## Adjusting biaxial strain in the (010) plane to reach a set Fermi velocity in MoB (Cmcm)

Runs with PBEsol in the unnamed code were made to find the biaxial strain in the (010) plane at which MoB (Cmcm) had a Fermi velocity of 5.851 ×10⁵ m/s, within 0.008 ×10⁵ m/s. The set of settings at which runs could be made was restricted to -0.5, 0, +0.5 and +1 %.

At 0 %, the first run gave 5.904 ×10⁵ m/s. The result was too high. With only one point, the direction was unknown, so +1 % was tried next, and it gave 5.811 ×10⁵ m/s. Following a straight line through the last two points, the target was expected at about +0.57 %. The next run, at +0.5 %, gave 5.852 ×10⁵ m/s. With the result within the tolerance around the target of 5.851 ×10⁵ m/s, the search was complete after three runs.